Which biaxial strain in the (0001) plane brings the mean nearest-neighbour distance of NaMg14V (P-6m2) to 3.107 Å, within 0.001 Å, was established by successive MACE-MPA-0 calculations with MACE 0.3.16. Only the settings -0.8, 0, +0.8 and +1.6 % can be examined, as the runs are restricted to these values.

Starting at +1.6 %, the calculation gives 3.120 Å. It is known that stretching a crystal usually moves its atoms apart. As the result so far was too high, the search continued with 0 %, yielding 3.112 Å. Drawing a straight line through the last two points suggests a setting of about −1.00 %. The calculation at −0.8 %, the nearest possible value, gives 3.106 Å. This is close enough to the target of 3.107 Å, and the search ended after three runs.